The aim of this search is a maximum zone-centre phonon frequency without LO shift of 424 cm⁻¹ within 30 cm⁻¹ among 13 crystals that contain tantalum. The maximum zone-centre phonon frequency without LO shift of each candidate was calculated individually with LDA in SIESTA.

From earlier calculations, I have the following values of volume per atom for the candidates.

\begin{tabular}{lr}
\hline
candidate & volume per atom (Å³) \\
\hline
Ta2N (CdI2 type) & 12.93 \\
TaTe2 (R-3m) & 25.67 \\
Ta3Mo (P4/mmm) & 16.57 \\
TaSbC2 (R3m) & 17.99 \\
TaBO4 (I4\_1/amd) & 8.61 \\
Ta3W5 (Pmmm) & 15.98 \\
TaAl3 (I4/mmm) & 15.14 \\
TaSbS4 (Cm) & 20.61 \\
TaNbP2 (Pmm2) & 15.28 \\
TaMoS4 (P-6m2) & 17.57 \\
TaNbN2 (Pmm2) & 10.47 \\
LiTaO2 (P6\_3/mmc) & 9.13 \\
Ta2O5 (Cmmm) & 13.41 \\
\hline
\end{tabular}

Earlier results for crystals that contain tantalum show that those with a larger volume per atom mostly have a lower maximum zone-centre phonon frequency without LO shift. I used this to guide the choice of the next candidate.

For the first candidate, TaSbS4, the calculation gives 376 cm⁻¹.

Because this is too low, I picked TaMoS4 next, with a smaller volume per atom (17.57 Å³). The calculation yields 451 cm⁻¹.

The search therefore ends here, with this crystal as the one sought.